Here, 10 crystals that contain barium are candidates, and the task is to find one whose minimum direct gap is 1.9 eV, within 0.1 eV. Minimum direct gap is calculated for each in turn with SG4 in VASP 6.6.1. Earlier calculations give the volume per atom for each candidate, as listed below.

| candidate | volume per atom (Å³) |
|---|---|
| BaScGeF (P4/nmm) | 24.5 |
| Ba2MgO3 (P-3m1) | 16.5 |
| Ba2Al3GaO8 (P3) | 15.0 |
| Ba2Cu2O3 (C2/m) | 20.5 |
| Ba2GaIn3O8 (P3) | 18.2 |
| BaSrTe2 (R-3m) | 38.8 |
| BaTiO3 (Amm2) | 12.7 |
| Ba2HfSe2S2 (I4/mmm) | 27.7 |
| BaSnO3 (cubic perovskite) | 14.0 |
| BaZrO3 (cubic perovskite) | 14.6 |

For crystals that contain barium, earlier results indicate that the minimum direct gap is mostly smaller where the volume per atom is larger, which informs the choice of candidate.

The search begins with Ba2MgO3, which gives 2.3 eV. Ba2Cu2O3 follows, as its volume per atom of 20.5 Å³ is larger and the last result was too high. The result is 2.0 eV. The search is complete, since this crystal's result is within the tolerance.